A set Young's modulus sought among crystals of three elements

Calculations with PBEsol in the unnamed code were run on 11 crystals of three elements, one at a time, to find one whose Young's modulus reached 131.2 GPa within 9.0 GPa. The table below records the mean nearest-neighbour distance of the candidates, taken from earlier calculations.

<table>
<tr><th>candidate</th><th>structure</th><th>mean nearest-neighbour distance (Å)</th></tr>
<tr><td>Th4AsP3</td><td>Im-3m</td><td>3.06</td></tr>
<tr><td>HfVN2</td><td>R3m</td><td>1.98</td></tr>
<tr><td>TiGeO4</td><td>Cmmm</td><td>1.91</td></tr>
<tr><td>Sn5PbTe6</td><td>C2/m</td><td>3.14</td></tr>
<tr><td>Hf3AlN</td><td>Cmcm</td><td>2.35</td></tr>
<tr><td>LiRhO2</td><td>R-3m</td><td>2.08</td></tr>
<tr><td>CuIr2W</td><td>P4/mmm</td><td>2.64</td></tr>
<tr><td>Lu2Zr2O7</td><td>Fd-3m</td><td>2.12</td></tr>
<tr><td>ZrV3N4</td><td>Pm-3m</td><td>2.11</td></tr>
<tr><td>WSiC2</td><td>R3m</td><td>1.93</td></tr>
<tr><td>TiGa2Ag</td><td>P-6m2</td><td>2.75</td></tr>
</table>

For crystals of three elements, earlier results showed mean nearest-neighbour distance and Young's modulus moving in opposite directions: where the mean nearest-neighbour distance was larger, the Young's modulus was mostly lower. The candidates were chosen accordingly.

Run 1 was on TiGeO4. The Young's modulus came to 311.0 GPa. Result too high. Moved to a larger mean nearest-neighbour distance with CuIr2W (2.64 Å): 362.9 GPa. The result for CuIr2W moved away from the target, against the rule of thumb, so the mean nearest-neighbour distance was not all that counted. The search went on. To bring the value down toward the target, a larger mean nearest-neighbour distance was tried: Sn5PbTe6, at 3.14 Å, which gave 73.8 GPa. From a straight line through the last two points, the target lay at a mean nearest-neighbour distance of about 3.04 Å. Th4AsP3, at 3.06 Å, was the closest match left, and it gave 131.3 GPa. Its result lay within the tolerance, so this was the crystal looked for. The search ended after four runs.